## Which of the crystals that contain cadmium has the wanted band gap

Goal: find, among 12 crystals that contain cadmium, a crystal whose band gap is 1.2 eV within 0.1 eV. Calculations use PBEsol in GPAW, one candidate at a time.

The table below collects the mean nearest-neighbour distance of each candidate, known from previous calculations.

| candidate | structure | mean nearest-neighbour distance (Å) |
|---|---|---|
| CdHgO2 | P3m1 | 2.2110 |
| CdHg2S3 | P3m1 | 2.5372 |
| CaMgCdSb2 | P3m1 | 2.9184 |
| V2Cd2O7 | C2/m | 1.8021 |
| ZnCdAsCl | P-6m2 | 2.6255 |
| Cd3Se2S | Immm | 2.7395 |
| CdF2 | fluorite | 2.3281 |
| ZnCd4Se4S | Cm | 2.5208 |
| MgCd3SeS3 | P3m1 | 2.5188 |
| Zn2CdS3 | Cmc2_1 | 2.3534 |
| ZnCd3S4 | Cm | 2.4203 |
| Cd4TeS3 | Cm | 2.5568 |

Earlier results for crystals that contain cadmium show that those with a larger mean nearest-neighbour distance mostly have a smaller band gap. This guides the choice among the candidates. A first calculation on CaMgCdSb2 returns 0.6 eV. With the value too low, Cd3Se2S comes next for its smaller mean nearest-neighbour distance of 2.7395 Å, and it gives 0.0 eV. Against expectation, Cd3Se2S lands further from the target. Clearly mean nearest-neighbour distance is not the only factor, and the search continues. With the value too low, ZnCd3S4 comes next for its smaller mean nearest-neighbour distance of 2.4203 Å, and it gives 1.2 eV. This is the crystal we were looking for, so the search stops here.